# Finding a crystal with a given band gap among crystals of space group I4mm

Using mBJ in VASP 6.6.1, we calculate the band gap of 9 crystals of space group I4mm one at a time until we find one that reaches 1.3 eV within 0.1 eV. All crystal structures had first been relaxed with r2SCAN, and the calculations were then carried out on those structures. The mean atomic mass of each candidate is known beforehand and is listed below.

\begin{tabular}{lr}
\hline
candidate & mean atomic mass (u) \\
\hline
CaLaScO4 & 41.1 \\
LaLuMgO4 & 57.5 \\
Sc3AlGaN5 & 30.2 \\
LaMgAlO4 & 36.3 \\
LaScCdO4 & 51.5 \\
BaHf2PbO6 & 79.8 \\
BaCaHf2O6 & 63.0 \\
Ca3HfTiO7 & 38.2 \\
Ba3HfSnO7 & 68.4 \\
\hline
\end{tabular}

For crystals of space group I4mm, earlier results suggest that the mean atomic mass and the band gap tend to rise together: a higher mean atomic mass mostly comes with a larger band gap. This helps us choose among the candidates.

1. Our first choice is Ca3HfTiO7, for which we obtain 2.8 eV.
2. Since the result is too high, Sc3AlGaN5 comes next. Its mean atomic mass of 30.2 u is lower. The calculation gives 1.3 eV.

This crystal thus meets the target of 1.3 eV within the tolerance, and the search is complete after two runs.